This section locates, by PET-OMAD-S calculations in UPET, the biaxial strain in the (001) plane for which the volume per atom of ZnAl4SnO8 (C2/m) equals 10.71 Å³ within 0.01 Å³. Calculations are available only at -0.75, 0, +0.75 and +1.5 %.

Starting at 0 %, we obtain 10.53 Å³.

The value so far is too low. Since stretching a crystal usually gives it more volume, the next run used +1.5 %, which gave 10.71 Å³.

The result meets the target of 10.71 Å³ within the tolerance, ending the search after two runs.